The aim is to find the biaxial strain in the (110) plane at which the mean nearest-neighbour distance of Cu2ZnSnS4 (I-42m) reaches 2.359 Å, within 0.001 Å. This is determined by calculations with PET-OMat-S in UPET 0.3.1. Runs can be performed at 0, +0.75, +1.5 and +2.25 %, and at no other setting.

The search starts at 0 %, with a result of 2.338 Å. It is known that stretching a crystal usually moves its atoms apart. As the value was too low, the search moved to +0.75 %, and the result was 2.345 Å. A straight line through the last two runs reaches the target at about +2.25 %. The nearest available setting is +2.25 %, which gives 2.359 Å. The result agrees with the target of 2.359 Å within the tolerance, so no further runs were made.